Problem: at which biaxial strain in its plane does the minimum direct gap of GeSnTe2 (single layer) reach 1.668 eV, within 0.020 eV? Calculations with GLLB-SC in GPAW answer this. The structures used here are those relaxed with PBEsol. The calculations are restricted to the settings 0, +1, +2 and +4 %.

At +1 %, the first run yields 1.342 eV. Too low. To find the direction, a second run follows at 0 %, with the result 1.203 eV.

A line through the last two points meets the target at about +3.3 %. The run at +4 %, the nearest setting, yields 1.654 eV. The deviation from the target 1.668 eV is within the tolerance. The search ends here.